## La3AgSiS7 (P6_3): strain along [0001] under uniaxial stress required for a target volume per atom

Calculations with r2SCAN in VASP serve to find the strain along [0001] under uniaxial stress at which the volume per atom of La3AgSiS7 (P6_3) equals 22.97 Å³ within 0.01 Å³. Calculations are available only at -2.25, -1.5, -0.75 and 0 %.

The initial run at −2.25 % yields 22.89 Å³.
The result is too low, and because stretching a crystal usually gives it more volume, the search moves to −0.75 %, where the value is 23.02 Å³.
Drawn through the last two runs, a straight line meets the target at about −1.33 %. The next run is at −1.5 %, the nearest setting, and gives 22.95 Å³.
Between the neighbouring settings −1.5 % and −0.75 % the value passes through the target of 22.97 Å³, but neither result is within the tolerance. Of the two, −1.5 % comes closest, with 22.95 Å³. Interpolating linearly, the target would be reached near −1.29 %.